The search covers 8 nitrogen-doped crystals that contain sulfur, with a target change in volume per atom of −0.663 % and a tolerance of 0.060 %. The change in volume per atom of one candidate at a time is calculated with PET-OMAD-S in UPET 0.3.1.

Earlier calculations give the following values of distance to the site's neighbours for the candidates.

\begin{tabular}{lrrr}
\hline
candidate & crystal structure & defect & mean distance to neighbours (Å) \\
\hline
Cu2GeTeS2 & Imm2 & N-doped, cell of 30 atoms & 1.90 \\
CdCu2SnS4 & I-42m & N-doped, cell of 32 atoms & 2.03 \\
Cu3AsS4 & Pmn2\_1 & N-doped, cell of 32 atoms & 1.92 \\
Cu2GeSe2S & Cmc2\_1 & N-doped, cell of 36 atoms & 1.93 \\
Zr4Al2CS & P-3m1 & N-doped, cell of 32 atoms & 2.28 \\
ZnS & zinc blende & N-doped, cell of 32 atoms & 1.94 \\
Rh3Pb2S2 & R-3m & N-doped, cell of 28 atoms & 2.00 \\
CdS & zinc blende & N-doped, cell of 32 atoms & 2.15 \\
\hline
\end{tabular}

Among nitrogen-doped crystals that contain sulfur, those with a larger distance to the site's neighbours have mostly had a larger change in volume per atom in earlier results, and the search uses this as a guide.

1. The search starts with N-doped Rh3Pb2S2, which gives −1.587 %.
2. Too low. Moving to a larger distance to the site's neighbours, the next candidate is N-doped CdCu2SnS4 (2.03 Å), with a result of −2.945 %.
3. With N-doped CdCu2SnS4, the result moved away from the target instead of toward it. The distance to the site's neighbours evidently does not account for everything, and the search continues. With the result too low, the search turns to a larger distance to the site's neighbours. N-doped Zr4Al2CS, with 2.28 Å, gives −0.654 %.

This crystal therefore meets the criterion, and the search stops after three runs.